### Reaching a target lattice parameter c in MgZrTiO5 (Cmc2_1) by adjusting the pressure

Which pressure gives MgZrTiO5 (Cmc2_1) a lattice parameter c of 10.15 Å, within 0.01 Å? Calculations with PET-OMat-S+D3(BJ), carried out in UPET, settle this. The accessible settings are limited to 0, 2, 4 and 8 GPa.

The first setting tried is 0 GPa. It gives 10.21 Å. Because pressure usually shortens the lattice parameters, the search can respond to a value that is too high in a definite way. It continues with 4 GPa. That run gives 10.10 Å. The last two runs define a straight line that meets the target at roughly 2.2 GPa. The setting 2 GPa lies closest to this. It gives 10.15 Å. This result is within the tolerance. No further run is needed.

The complete sequence of runs is given in the table that follows.

| pressure (GPa) | c (Å) |
|---|---|
| 0 | 10.21 |
| 4 | 10.10 |
| 2 | 10.15 |